Among 13 crystals of space group P3m1 we look for a crystal whose longitudinal speed of sound is 4.66 km/s to within 0.10 km/s. Each candidate is calculated separately with PET-MAD-S 1.6, using UPET. Values of mean nearest-neighbour distance, known from earlier calculations, are as follows for each candidate.

```
candidate    mean nearest-neighbour distance (Å)
TaWC                                       2.144
Si3Ge                                      2.371
In3P2N                                     2.355
Hg4Se3S                                    2.641
SiSn2Pb5                                   2.823
Hf2TaSi3C6                                 1.973
AlGa2SbAs2                                 2.486
LuMgCuAs2                                  2.580
Cd6Se5S                                    2.624
YAl2InN4                                   1.965
AlGaInSb3                                  2.694
Cd3HgTe2Se2                                2.715
SiGe4Sn                                    2.467
```

For crystals of space group P3m1, earlier results suggest that a larger mean nearest-neighbour distance usually comes with a lower longitudinal speed of sound, so the choice follows that trend.

1. The search begins with Hf2TaSi3C6, and the result is 6.36 km/s.
2. This is too high, so a crystal with a larger mean nearest-neighbour distance is taken next: In3P2N, with 2.355 Å. It gives 4.87 km/s.
3. The last two points, taken on a straight line, give about 2.409 Å as the mean nearest-neighbour distance for the target. The nearest remaining crystal is Si3Ge, at 2.371 Å, and it yields 7.04 km/s.
4. The result for Si3Ge does not follow the rule of thumb, since it is further from the target. The mean nearest-neighbour distance is only part of the picture, and the search goes on. Since the value exceeds the target, we turn to a crystal with a larger mean nearest-neighbour distance, SiSn2Pb5 (2.823 Å). Its result is 2.74 km/s.
5. Joining the last two results by a straight line gives a mean nearest-neighbour distance of about 2.621 Å for the target. Among those left, Cd6Se5S is closest, at 2.624 Å, and it gives 3.65 km/s.
6. Linear estimate from the last two results: the target should lie at a mean nearest-neighbour distance near 2.403 Å. The closest remaining candidate is SiGe4Sn, with 2.467 Å. Its result is 4.62 km/s.

Since this value is within the tolerance of the target, the crystal is the one sought, found after six runs.